**Choosing among crystals that contain vanadium by density**

Exercise: which of 12 crystals that contain vanadium has a density of 7.186 g/cm³, within 0.100 g/cm³? The density is calculated with rev-vdW-DF2 in VASP 6.6.1, one candidate at a time. The table lists the known mean atomic mass of each candidate.

<table>
<tr><th>candidate</th><th>structure</th><th>mean atomic mass (u)</th></tr>
<tr><td>TiVC</td><td>R3m</td><td>37</td></tr>
<tr><td>VMnBr2N2</td><td>P-6m2</td><td>49</td></tr>
<tr><td>VSn3SeS7</td><td>P3m1</td><td>59</td></tr>
<tr><td>VSe2</td><td>R3m</td><td>70</td></tr>
<tr><td>V2TeS3</td><td>P3m1</td><td>54</td></tr>
<tr><td>VInGeC</td><td>R3m</td><td>63</td></tr>
<tr><td>Ti3VO6</td><td>R3</td><td>29</td></tr>
<tr><td>VSbS4</td><td>P2/m</td><td>50</td></tr>
<tr><td>VMoTe3Se</td><td>P3m1</td><td>101</td></tr>
<tr><td>VW2MoS8</td><td>Imm2</td><td>64</td></tr>
<tr><td>V3WTe2Se6</td><td>P3m1</td><td>89</td></tr>
<tr><td>VMo3Te7S</td><td>P3m1</td><td>105</td></tr>
</table>

Among crystals that contain vanadium, a higher mean atomic mass mostly goes with a higher density. This is known from earlier results, and it guides our choice.

1. We start with Ti3VO6. The result is 4.690 g/cm³.
2. The value is below the target. The next candidate should have a higher mean atomic mass. We take V3WTe2Se6, whose mean atomic mass is 89 u. The result is 6.878 g/cm³.
3. The last two results define a straight line. On it, the target falls at a mean atomic mass of about 97 u. VMoTe3Se comes closest, with 101 u, and gives 7.039 g/cm³.
4. The value falls short of the target. Next is VMo3Te7S, with a higher mean atomic mass, namely 105 u. The calculation gives 7.231 g/cm³.

So this is the crystal we wanted. The search took four runs.